Which of 10 crystals of space group Cm that contain selenium has a band gap of 0.41 eV, within 0.06 eV? Candidates are calculated one by one with r2SCAN in VASP 6.6.1. Known from earlier calculations, the mean nearest-neighbour distance values of the candidates are as follows.

| candidate | mean nearest-neighbour distance (Å) |
|---|---|
| Sn4TeSe2S5 | 2.6337 |
| Hg5Se2S3 | 2.5874 |
| ZnCd3Se2S2 | 2.4724 |
| Mg3ZnSeS3 | 2.4075 |
| Cd7Te3Se3S | 2.7715 |
| Cd3HgSe2S2 | 2.5873 |
| Ge6Te5Se | 2.7604 |
| ZnCd4HgTe3Se3 | 2.6648 |
| Ge2Sn2TeSe3 | 2.7440 |
| Ge4Sn4Te7Se | 2.8348 |

For crystals of space group Cm that contain selenium, a larger mean nearest-neighbour distance has mostly come with a smaller band gap in earlier results, and the choice uses this. The first candidate is Mg3ZnSeS3. Its band gap comes out as 3.23 eV. Too high. A crystal with a larger mean nearest-neighbour distance comes next: Cd7Te3Se3S, at 2.7715 Å. It gives 0.00 eV. A straight line through the last two results puts the target at a mean nearest-neighbour distance of about 2.7253 Å. Closest among those left is Ge2Sn2TeSe3 (2.7440 Å), which gives 0.46 eV. Done in three runs: this crystal is the one that was looked for.